The aim of this numerical experiment is to find, among 14 crystals that contain magnesium, one whose band gap is 5.83 eV within 0.20 eV. The band gap is calculated with PBE+D3(BJ) in VASP, one candidate at a time.

The starting point is the formation energy of the candidates, taken from earlier calculations and given in the following table.

| candidate | formation energy (eV/atom) |
|---|---|
| LiMgF3 (cubic perovskite) | -3.1409 |
| MgHgSe10 (C2/m) | -0.0339 |
| Mg8Se3S5 (P3m1) | -1.3921 |
| MgPbO2 (Amm2) | -1.6391 |
| Mg3CdO4 (P4mm) | -1.8949 |
| NaMgF3 (cubic perovskite) | -3.2602 |
| MgHgSe2 (P-6m2) | -0.5540 |
| MgCuO2 (P4mm) | -1.4213 |
| MgZrO3 (P4mm) | -2.8413 |
| KMgF3 (cubic perovskite) | -3.3701 |
| MgSnP2 (R3m) | -0.2320 |
| Mg2ZnCdCl8 (P-1) | -1.5796 |
| MgTiP2Te6 (C2) | -0.2422 |
| MgGeI2O2 (Pmm2) | -1.4011 |

Among crystals that contain magnesium, a higher formation energy has in earlier results mostly gone together with a smaller band gap. The search uses this to decide which candidate to try.

The calculation for MgSnP2, the first candidate, yields 0.00 eV.

Since the result lies below the target, we turn to a crystal with a lower formation energy, namely MgZrO3 at -2.8413 eV/atom. It gives 2.37 eV.

Because the last result is too low, we move to KMgF3, whose formation energy of -3.3701 eV/atom is lower. The calculation yields 7.18 eV.

From the last two results on a straight line, the target lies at about -3.2217 eV/atom in formation energy. The run on NaMgF3 (-3.2602 eV/atom) gives 6.06 eV.

Because the last result is too high, we move to LiMgF3, whose formation energy of -3.1409 eV/atom is higher. The calculation yields 5.96 eV.

With this value inside the tolerance, the crystal sought has been found, and the search ends after five runs.